Among 12 crystals that contain lutetium, the one with a band gap of 3.372 eV, within 0.200 eV, is sought. The band gap is calculated for one candidate at a time with PBEsol in the unnamed plane-wave code.

The candidates are listed below together with their mean nearest-neighbour distance, taken from earlier calculations.

| candidate | structure | mean nearest-neighbour distance (Å) |
|---|---|---|
| Lu3MgO | Pm-3m | 2.52 |
| Lu4Zn2CuIr | R-3m | 2.90 |
| Lu3N2 | R-3m | 2.31 |
| LuYSi2O7 | C2 | 1.74 |
| LuCuO2 | R-3m | 1.91 |
| La3Lu3Ga2O10 | Fmm2 | 2.13 |
| Lu5Sn3 | P6_3/mcm | 3.01 |
| LuYNi2Sb2 | P-4m2 | 2.69 |
| LaLuSc2O6 | R3 | 2.10 |
| LuNbO4 | P2/c | 1.96 |
| Cs3La2LuS6 | C2/m | 2.92 |
| LuAlO3 | P6_3/mmc | 1.93 |

Candidates were chosen with reference to earlier results for crystals that contain lutetium, which show that a larger mean nearest-neighbour distance mostly goes with a smaller band gap. The calculation for LuYNi2Sb2, chosen as the first candidate, gives 0.258 eV. As the value falls short of the target, a candidate with a smaller mean nearest-neighbour distance is chosen, namely LuAlO3 (1.93 Å), which yields 3.414 eV. This is within the tolerance of the target, 3.372 eV, and this crystal is therefore identified as the one sought. The search ended after two runs.